Search among crystals that contain lanthanum for a specified value of the density of states near the Fermi level

Which of 11 crystals that contain lanthanum has a density of states near the Fermi level of 0.35 states/eV per atom, to within 0.02 states/eV per atom, is determined by calculating one candidate after another with RPBE in Quantum ESPRESSO 7.5. The geometries were not relaxed in these calculations but had been optimized earlier with PBEsol.

The following table gives the known mean atomic mass of each candidate.

| candidate | structure | mean atomic mass (u) |
|---|---|---|
| La2HfCoO6 | P4/mmm | 61 |
| La2TiCoO6 | P4/mmm | 48 |
| LaC2 | I4/mmm | 54 |
| LaO | rock salt | 77 |
| LaGe2Sn2 | P-3m1 | 104 |
| LaIr3Si2 | P6/mmm | 129 |
| La2MoN2O2 | P-6m2 | 62 |
| LaAl2Ge2 | P-3m1 | 68 |
| LaH2 | fluorite | 47 |
| LaMg2Ge2 | P-3m1 | 67 |
| LaRu3Si2 | P6/mmm | 83 |

The choice of the next candidate was guided by earlier results for crystals that contain lanthanum, according to which the density of states near the Fermi level mostly rises with the mean atomic mass.

A first calculation is performed for LaGe2Sn2 and yields a density of states near the Fermi level of 0.57 states/eV per atom. As the value exceeds the target, a candidate with a lower mean atomic mass is chosen, namely LaO (77 u), which yields 0.49 states/eV per atom. A crystal with a lower mean atomic mass is required because the result lies above the target. La2HfCoO6, with a mean atomic mass of 61 u, is calculated next and gives 0.19 states/eV per atom. A linear estimate from the two most recent results points to a mean atomic mass of about 70 u. The nearest remaining candidate is LaAl2Ge2, with 68 u, for which 0.36 states/eV per atom is obtained. As this value lies within the tolerance of the target, the search among the crystals was concluded with this candidate.